Among 10 crystals of space group P-43m, the crystal with a longitudinal speed of sound of 5.43 km/s, within 0.20 km/s, was searched for by calculating candidates individually with PBEsol in CP2K. The mean atomic mass of every candidate is known in advance and is given in the following table.

| candidate | mean atomic mass (u) |
|---|---|
| LiBF4 | 16 |
| Al4SbAs3 | 57 |
| Al4PN3 | 23 |
| Al4As3P | 45 |
| InB3N4 | 25 |
| B4PN3 | 15 |
| Si4GeC3 | 28 |
| Si3SnC4 | 31 |
| In4Sb3P | 107 |
| Si4Ge3C | 43 |

Earlier data for crystals of space group P-43m suggest that the mean atomic mass and the longitudinal speed of sound vary in opposite directions: where the mean atomic mass is higher, the longitudinal speed of sound is mostly lower. The choice of candidates followed this pattern.

The first candidate, B4PN3, gave a longitudinal speed of sound of 13.90 km/s. To lower the value, a candidate with a higher mean atomic mass was selected. In4Sb3P, with 107 u, gave 3.72 km/s. The result lies below the target. The next candidate, Al4As3P, has a lower mean atomic mass (45 u) and gave 6.13 km/s. A linear estimate based on the two latest results puts the target near a mean atomic mass of 63 u. The nearest remaining candidate is Al4SbAs3, with 57 u, which yielded 5.42 km/s. This crystal thus satisfies the target of 5.43 km/s and concludes the search.